Among 13 crystals that contain oxygen, we searched for one with a minimum direct gap of 6.633 eV, within 0.100 eV, calculating one candidate at a time with the unnamed code at the PBE0+D3(BJ)-ATM level. Prior to these calculations, all structures were relaxed with r2SCAN.

The mean atomic mass of each candidate, which was already known, is listed in the following table.

```
candidate          mean atomic mass (u)
Mg4SiGeO8 (F-43m)                  23.3
Sc3ZnGaCdO8 (R3m)                  36.5
Sc2TaVO8 (I-4)                     37.5
Zr4TiO10 (Immm)                    38.2
Mg4HfSiO8 (F-43m)                  30.8
LaYAl2O6 (R32)                     37.8
NbVO5 (Cm)                         32.0
SnSiO4 (P6_3mc)                    35.1
Mg4TiSiO8 (F-43m)                  21.5
SiGeO4 (P6_3mc)                    27.5
TiSiO4 (P6_3mc)                    23.3
TiO2 (P4_2/mnm)                    26.6
ZnGaIn3CdO8 (R3m)                  51.4
```

The choice among the candidates is guided by earlier results for crystals that contain oxygen, in which a higher mean atomic mass mostly came with a smaller minimum direct gap. We began with ZnGaIn3CdO8, whose minimum direct gap comes out as 3.530 eV. With the result below the target, we turned to NbVO5, whose mean atomic mass of 32.0 u is lower, and found 4.324 eV. The value lies below the target, and the next candidate, Mg4TiSiO8, has a lower mean atomic mass of 21.5 u. It yields 7.310 eV. Being too high, this led us to a candidate with a higher mean atomic mass, namely TiO2 (26.6 u), for which the calculation gives 4.144 eV. Being too low, this led us to a candidate with a lower mean atomic mass, namely Mg4SiGeO8 (23.3 u), for which the calculation gives 6.691 eV. As this value agrees with 6.633 eV within the tolerance, this is the crystal sought, and the search ends here.